## Search over biaxial strain in the (100) plane for a target minimum direct gap in Ga2O3 (C2/m)

For Ga2O3 (C2/m), runs with optB86b-vdW in VASP 6.6.1 search for the biaxial strain in the (100) plane that brings the minimum direct gap to 2.29 eV, within 0.01 eV. Before the calculations, each structure was relaxed with r2SCAN. Runs are possible only at -2.4, -1.2, 0, +1.2 and +2.4 %.

Starting at -1.2 % yields 2.45 eV. With the value above target and no direction yet known, a run at -2.4 % follows and yields 2.49 eV. By a linear estimate, the target lies at about +3.6 %. Running at the nearest setting, +2.4 %, yields 2.29 eV. The target of 2.29 eV is met within the tolerance, and the search is complete after three runs.